**Search for the strain along [111] under uniaxial stress that yields a specified density in LaAlO3 (cubic perovskite)**

For LaAlO3 (cubic perovskite), the strain along [111] under uniaxial stress is sought at which a density of 6.76 g/cm³ is obtained, with a tolerance of 0.01 g/cm³. All runs were carried out with PBEsol in VASP. Runs are possible at -4.5, -3, -1.5 and 0 % only, and no other settings were considered.

Starting at 0 %, the calculation yields 6.62 g/cm³.

The last value was found to be too low. This points to the side of −1.5 %, because stretching a crystal usually lowers its density, and a value of 6.68 g/cm³ was obtained with that setting.

The last two runs define a straight line that meets the target near −3.5 %. The closest setting that can be used is −3 %, which gives 6.74 g/cm³.

Since the last step was in the right direction but insufficient, the setting is moved on to −4.5 %, giving 6.80 g/cm³.

The target of 6.76 g/cm³ lies between the results for −4.5 % and −3 %, which are neighbouring settings, but neither result is within the tolerance. The closest is −3 %, with 6.74 g/cm³. Linear interpolation between the two results reaches the target at about −3.5 %.

In the following table, every run described above is reported in the order of execution.

```
strain (%)  density (g/cm³)
0                      6.62
−1.5                   6.68
−3                     6.74
−4.5                   6.80
```